## Crystals that contain boron: screening by effective hole mass

Target: an effective hole mass of 0.9 mₑ ± 0.1 mₑ, sought among 12 crystals that contain boron. Each candidate is a separate r2SCAN calculation in VASP. The crystal structures had been relaxed beforehand with PBEsol, not with the method used for these calculations. For each candidate, the band gap is already known from earlier calculations and is given here.

| candidate | structure | band gap (eV) |
|---|---|---|
| AlGa2BN4 | Cm | 3.240 |
| GePbB2O6 | R-3 | 4.297 |
| B4As2PN | P-42m | 0.379 |
| InB2N3 | P3m1 | 0.712 |
| InB3N4 | P-43m | 3.881 |
| Sc2InBN4 | R-3m | 1.656 |
| LaB2ClO4 | P-1 | 5.292 |
| BaZrB2O6 | R-3 | 4.976 |
| GaB3P4 | P-43m | 0.562 |
| Al2InB5N8 | I-4m2 | 3.587 |
| AlInBN3 | P3m1 | 1.292 |
| Al2BP3 | I-4m2 | 1.104 |

Earlier results for crystals that contain boron show that those with a larger band gap mostly have a larger effective hole mass, and this guided the choice of candidates.

B4As2PN is calculated first and gives 0.2 mₑ. As the result falls short of the target, the next candidate has a larger band gap. Sc2InBN4 (1.656 eV) yields 0.7 mₑ. With the result too low, the next choice is AlGa2BN4, which has a larger band gap (3.240 eV). The calculation gives 0.7 mₑ. To bring the value up, a candidate with a larger band gap is needed. Al2InB5N8, whose band gap is 3.587 eV, gives 0.9 mₑ. This crystal is therefore the one sought, and the search ends here.